The aim is the biaxial strain in the (001) plane at which the volume per atom of Si4GeSn3 (Cm) comes to 25.831 Å³, within 0.060 Å³. The runs use PBE in Quantum ESPRESSO. The accessible settings are limited to -1.2, 0, +1.2 and +2.4 %.

A first calculation at 0 % returns 26.221 Å³.

So far the result is too high. Because stretching a crystal usually gives it more volume, the search moves to -1.2 %. The result there is 25.841 Å³. The value falls within the tolerance, and no further runs are needed.